Search over pressure for TiSi2O6 (C222). Goal: mean nearest-neighbour distance 1.633 Å ± 0.002 Å. Each run uses PET-OMAD-S in UPET 0.3.1. The available settings are limited to 0, 3, 6 and 12 GPa.

The search begins at 0 GPa, with a result of 1.643 Å.

The result so far is too high, and pressure usually brings the atoms closer together. This points to 3 GPa, which gives 1.633 Å. The target is 1.633 Å, and this result is within tolerance. The search ends after two runs.